We sought the pressure at which the density of RuMoCN (P-6m2) reaches 9.44 g/cm³ to within 0.01 g/cm³, using MACE-MPA-0 calculations in MACE 0.3.16. Runs are available at 0, 2, 4 and 6 GPa and at no other settings.

At 0 GPa, the initial run gave a value of 9.26 g/cm³. It is known that pressure raises the density. With the current value too low, the search moved to 4 GPa, where the result was 9.38 g/cm³. A linear estimate based on the last two runs places the target near 6.0 GPa. We therefore calculated at 6 GPa, the closest available setting, and obtained 9.44 g/cm³. The result is within the tolerance, and no further runs were needed. In total the search took three runs.